# Which strain along [100] under uniaxial stress brings Si5Sn3 (Cmm2) to the target transverse strain?

The aim is to find the strain along [100] under uniaxial stress at which Si5Sn3 (Cmm2) reaches a transverse strain of -0.22 %, to within 0.05 %. We use PBEsol calculations, run in GPAW. The settings we can compute are limited to -2, -1, +1 and +2 %.

The first run, at -1 %, gives 0.24 %. The value so far is too high. Since a crystal that is stretched in one direction usually shrinks across it, the next setting to try is +2 %, which gave -0.47 %. The linear estimate from the last two runs is about +0.9 %. The nearest setting we can use is +1 %, and it gives -0.23 %. That falls within the tolerance, which finishes the search after three runs.

Below is the full list of runs described so far, in the order in which they were made.

| strain (%) | transverse strain (%) |
|---|---|
| -1 | 0.24 |
| 2 | -0.47 |
| 1 | -0.23 |